# Looking through crystals that contain sulfur for the longitudinal speed of sound we are after

The goal is a longitudinal speed of sound of 5.30 km/s, within 0.10 km/s. The candidates are 17 crystals that contain sulfur. We compute them one by one using PET-OMat-S in UPET 0.3.1.

One thing is known in advance: the mean atomic mass. This table gives it for each candidate.

| candidate | mean atomic mass (u) |
|---|---|
| Cd6Te3SeS2 (Cm) | 100.0 |
| LiCrS2 (C2/m) | 30.8 |
| Cd4TeSe2S (Amm2) | 95.9 |
| ZnPbSeS (P4/mmm) | 95.9 |
| Ge6Te2Se3S (C2/m) | 80.0 |
| ZnGaCuS3 (Cm) | 49.1 |
| Mg2Zn2TeS3 (P3m1) | 50.4 |
| GeS (R3m) | 52.3 |
| Be3Cd3TeS5 (P3m1) | 54.3 |
| Hg4Se3S (P3m1) | 133.9 |
| Zn7Hg2Te6S3 (Cm) | 95.6 |
| Nb2BiAsS4 (P-3m1) | 74.7 |
| MgCd2Se2S (P3m1) | 73.2 |
| ZnCd2HgS4 (Pc) | 77.4 |
| Zn4Hg5Te6S3 (P1) | 118.1 |
| GeS (rock salt) | 52.3 |
| Nb2AlAsS4 (P-3m1) | 52.0 |

Earlier results give us a hint for crystals that contain sulfur. Those with a higher mean atomic mass mostly have a lower longitudinal speed of sound. We let this guide the choice. Take Zn4Hg5Te6S3 first. It gives 3.11 km/s. That is too low. So we want a crystal whose mean atomic mass is lower. We take ZnGaCuS3, with a mean atomic mass of 49.1 u. It gives 5.31 km/s. That result falls inside the tolerance. The search ends here with this crystal, after two runs.